For SrO (rock salt), the pressure giving a lattice parameter a of 5.016 Å, within 0.010 Å, is located through PET-OMat-S calculations in UPET 0.3.1. Calculations can be set up at 0, 4, 8, 12 and 16 GPa and at no other settings.

Starting at 0 GPa gives 5.204 Å. Pressure usually shortens the lattice parameters. As the value is too high, 4 GPa is the next setting to try. It gives 5.129 Å.

Right direction, too short a step. At 8 GPa the result is 5.067 Å. The last two runs, joined by a straight line, meet the target at roughly 11.3 GPa. The next run is at 12 GPa: 5.013 Å. This is close enough to 5.016 Å. The search is complete.